# Adjusting the strain along [111] under uniaxial stress to obtain a chosen minimum direct gap for CaRh2O4 (spinel)

At which strain along [111] under uniaxial stress does the minimum direct gap of CaRh2O4 (spinel) come to 1.224 eV, within 0.006 eV? This is determined here by calculations with PBE, carried out in Quantum ESPRESSO 7.5. Runs can be performed at 0, +1.5, +3 and +4.5 %, and at no settings in between.

The first run, at +3 %, gives 1.265 eV. As the result is too high and the direction of change is not yet known, we try 0 % next and obtain 1.343 eV. A linear estimate from the last two results places the target near +4.6 %, so the next run is at +4.5 %, the closest available setting. It yields 1.221 eV. Since this falls within the tolerance, the search is finished.

The following table gathers every run from the preceding description, in chronological order.

<table>
<tr><th>strain (%)</th><th>minimum direct gap (eV)</th></tr>
<tr><td>3</td><td>1.265</td></tr>
<tr><td>0</td><td>1.343</td></tr>
<tr><td>4.5</td><td>1.221</td></tr>
</table>